My goal was a volume per atom of 19.11 Å³ for NaZn2Ge2 (I4/mmm), within 0.02 Å³, by adjusting the strain along [001] under uniaxial stress. I did the calculations in CP2K at the PBE+D3(BJ) level. Of all the settings, only -2, -1, 0, +1 and +2 % are open to me for runs.

I began with 0 %, which gave 19.01 Å³. The value so far was too low. Since stretching a crystal usually gives it more volume, I knew which side to go to, and the next run at +2 % gave 19.22 Å³.

From a linear estimate based on the last two results, the target should lie near +1.0 %. I ran the closest available setting, +1 %, and got 19.11 Å³. That falls within the tolerance, so I did not need further runs. It took three runs in all.